# Screening films with (11-20) faces that contain sulfur for a target ionisation energy

Goal: find one of 10 films with (11-20) faces that contain sulfur with an ionisation energy of 6.2 eV, within 0.1 eV. Candidates are calculated one by one with PBEsol in the unnamed code. Earlier calculations provide the mean nearest-neighbour distance for all candidates, as listed here.

| candidate | crystal structure | film | mean nearest-neighbour distance (Å) |
|---|---|---|---|
| CdHgTeS(11-20) | R3m | 8.7 Å | 2.551 |
| Zn2Cd2SeS3(11-20) | R3m | 4.0 Å | 2.336 |
| Be3CdSeS3(11-20) | R3m | 3.6 Å | 2.079 |
| Zn2Cd3Te3S2(11-20) | R3m | 4.3 Å | 2.483 |
| NaBiS2(11-20) | R-3m | 8.1 Å | 2.621 |
| Zn3Hg2TeS4(11-20) | – | 8 Å, Te at the surface | 2.368 |
| CdHg4S5(11-20) | R3m | 6.2 Å | 2.479 |
| ZnHgSeS(11-20) | R3m | 8.1 Å | 2.362 |
| Cd5SeS4(11-20) | R3m | 6.2 Å | 2.482 |
| Mg2TeS(11-20) | P3m1 | 6.4 Å | 2.520 |

The choice follows a trend seen in earlier results for films with (11-20) faces that contain sulfur. When the mean nearest-neighbour distance is larger, the ionisation energy is mostly lower.

We start with NaBiS2(11-20). It gives 4.8 eV.

This is too low. So a crystal with a smaller mean nearest-neighbour distance is next: Zn2Cd2SeS3(11-20), with 2.336 Å. It gives 6.0 eV.

This falls short. The next candidate, Be3CdSeS3(11-20), has a smaller mean nearest-neighbour distance of 2.079 Å. Its result is 6.5 eV.

After three runs, the search stopped without a hit. The expected range for the mean nearest-neighbour distance is 2.079 Å to 2.336 Å. This follows from the results and the rule used to pick candidates. No untried candidate is inside this range. The best result was 6.0 eV, for Zn2Cd2SeS3(11-20).